For ZrHfO4 (Pban) I look for the biaxial strain in the (100) plane that brings the volume per atom to 11.338 Å³, give or take 0.030 Å³, using PET-OMAD-S in UPET. My calculations are restricted to -1, 0, +1 and +2 %, so the answer has to come from those runs.

The first setting I try is 0 %. Result: 10.976 Å³. The last result is too low, and stretching a crystal usually gives it more volume. I therefore chose +1 % as the next setting. Result: 11.152 Å³.

Taking the last two points as a straight line puts the target at roughly +2.1 %, so I go to +2 %, the nearest setting. It gives 11.324 Å³. This is close enough to 11.338 Å³, and the search ends.